### Setting the share of Sb replaced by As to obtain a given estimated Vickers hardness for Al8In2Sb5P5 (Cm)

To find where the estimated Vickers hardness of Al8In2Sb5P5 (Cm) equals 4.46 GPa within 0.05 GPa, we vary the share of Sb replaced by As and calculate each setting with MACE-MPA-0 in MACE. We compute this quantity only at 20, 60, 80 and 100 %.

The search begins at 60 %, which yields 4.87 GPa. A second run at 100 % gives 5.48 GPa. It is needed because the first value is too high and one run does not show which way to move.

A linear estimate from the last two runs puts the target near 33 %, so we run at 20 %, the closest available setting, and obtain 4.49 GPa. This result lies within the tolerance, and the search ends.